Crystals of space group Pm with a chosen maximum zone-centre phonon frequency without LO shift

Which of these 11 crystals of space group Pm has a maximum zone-centre phonon frequency without LO shift of 660.35 cm⁻¹, within 10.00 cm⁻¹? Each candidate is calculated in turn, with PET-OMat-S in UPET 0.3.1. Below is the volume per atom for each candidate, taken from earlier calculations.

| candidate | volume per atom (Å³) |
|---|---|
| Nb2W3C2N3 | 10.75 |
| Ni2PdRuSi2Ge2 | 14.04 |
| Mg2ZnCdS4 | 23.09 |
| Hf3IrSi4 | 16.32 |
| Si7Ge | 20.77 |
| NbCr3O8 | 11.77 |
| GePb3C2 | 23.46 |
| Al2AsP | 22.16 |
| MnAl5Co2AuPt | 13.45 |
| Hf3Nb2Mo3N8 | 11.13 |
| AlGa3SbAs3 | 25.31 |

Earlier data on crystals of space group Pm help here. Those with a larger volume per atom tend to have a lower maximum zone-centre phonon frequency without LO shift. So the volume per atom points to the next candidate. Si7Ge is calculated first. It gives 496.30 cm⁻¹. The result is below the target. So the next pick is MnAl5Co2AuPt, with a smaller volume per atom of 13.45 Å³. It gives 358.86 cm⁻¹. With MnAl5Co2AuPt the result got worse, not better. So the volume per atom is not the whole story. The search continues. Since the result is too low, the next candidate has a smaller volume per atom. This is Nb2W3C2N3, with 10.75 Å³. Its result: 666.57 cm⁻¹. The result is within the tolerance. The search ends with this crystal.